# Biaxial strain in the (001) plane required for a target density of Al2Cu (I4/mcm)

Target: a density of 4.50 g/cm³ for Al2Cu (I4/mcm), within 0.01 g/cm³, set by biaxial strain in the (001) plane. Runs use PBEsol+D3(BJ) in GPAW. The accessible settings are limited to 0, +0.8, +1.6 and +2.4 %.

Starting at +2.4 % gives 4.48 g/cm³. The value so far is too low. Since stretching a crystal usually lowers its density, the next setting is +0.8 %, which gives 4.59 g/cm³. The results at +0.8 % and +2.4 % bracket the target. A run at +1.6 %, between them, gives 4.54 g/cm³. Between the neighbouring settings +1.6 % and +2.4 %, the results pass the target 4.50 g/cm³ without either coming within the tolerance. Setting +2.4 % comes closest, with 4.48 g/cm³. By linear interpolation the target would be reached at about +2.13 %.

All runs described above, in order of execution:

```
strain (%)  density (g/cm³)
2.4                    4.48
0.8                    4.59
1.6                    4.54
```